### Searching crystals that contain potassium for a wanted bulk modulus

The aim is to find, among 12 crystals that contain potassium, one with a bulk modulus of 19.33 GPa, within 1.00 GPa. We calculate the bulk modulus for one candidate at a time with PET-OMAD-S in UPET 0.3.1.

Earlier calculations have already provided the volume per atom for all candidates. They are:

| candidate | structure | volume per atom (Å³) |
|---|---|---|
| RbKBr2 | P4/mmm | 37.8 |
| K4HF3 | Pm-3m | 19.2 |
| K4PCl | R-3m | 37.4 |
| K4HCl3 | Pm-3m | 29.3 |
| K2Be2AsP | P-6m2 | 21.2 |
| KNa3Ag8S6 | Cm | 20.2 |
| KC | I4_1/acd | 25.5 |
| KLaAsCl | R3m | 31.0 |
| KYAu10 | P6/mmm | 20.1 |
| K4Cl3F | Pm-3m | 28.2 |
| KBrO3 | R3m | 16.8 |
| K4ZnSbAs | R3m | 38.5 |

In earlier results for crystals that contain potassium, the ones with a larger volume per atom have mostly had a lower bulk modulus. We use this to pick the next candidate.

First up is KNa3Ag8S6. Its bulk modulus comes out at 39.85 GPa.

Too high. We move to a larger volume per atom and try K4Cl3F (28.2 Å³), which gives 20.28 GPa.

So this is the crystal we were looking for.